At what strain along [010] under uniaxial stress does the uniaxial stress of Mg3ZnCd2Se3S3 (Cm) reach -1.59 GPa, within 0.20 GPa? To be settled by PBE calculations in GPAW 26.7.0. Calculations are limited to the settings -3, -1.5, +1.5 and +3 %.

First run at +1.5 %: 0.77 GPa. As the value is too high and more stretching needs more tensile stress, the search moves to -1.5 %. This gives -0.82 GPa. A straight line through the last two runs reaches the target at about -3.0 %. Nearest available setting is -3 %, which gives -1.68 GPa. This meets the target. Setting -3 %, result -1.68 GPa, after three runs.